For SiGeO4 (P2_1/c) I look for the biaxial strain in the (010) plane that brings the strain normal to the plane to 1.331 %, give or take 0.200 %, using PBE in Quantum ESPRESSO 7.5. My calculations are restricted to -2.4, -1.2, +1.2 and +2.4 %, so the answer has to come from those runs.

At -2.4 % the first run gives 2.434 %. The value so far is too high. Since a crystal that is stretched in a plane usually gets thinner across it, I moved to -1.2 %, which gives 1.206 %. The result matches the target of 1.331 % closely enough, so I end the search. By interpolation between runs, I put the exact crossing of 1.331 % at about -1.32 %.